### Target volume per atom for HfSeS (P3m1): search over the strain along [1-100] under uniaxial stress

This section finds the strain along [1-100] under uniaxial stress that gives HfSeS (P3m1) a volume per atom of 21.686 Å³. The tolerance is 0.020 Å³. LDA calculations in GPAW are used. The choice of setting is limited to -1.5, -0.75, 0, +0.75 and +1.5 %.

The first run, at 0 %, gives 21.901 Å³. So far the value is too high. We know that stretching a crystal usually gives it more volume. The search therefore moves to −0.75 % and obtains 21.794 Å³. Drawing a straight line through the last two results gives about −1.51 %. At −1.5 %, the nearest setting, the result is 21.686 Å³. This value is within the tolerance of the target. The search took three runs in total.